**Finding the biaxial strain in the (001) plane that gives Si16Ge2SnPb (Pm) a target mean nearest-neighbour distance**

I searched for the biaxial strain in the (001) plane at which the mean nearest-neighbour distance of Si16Ge2SnPb (Pm) comes to 2.4008 Å, with a tolerance of 0.0010 Å, running PBE in VASP. Keep in mind that I can only compute at 0, +1.5, +3 and +4.5 %.

At 0 % the first calculation gives 2.3917 Å. So far the value is too low. We know that stretching a crystal usually moves its atoms apart, so the next setting I tried was +1.5 %. It gave 2.4005 Å. That is within the tolerance, so I stopped there.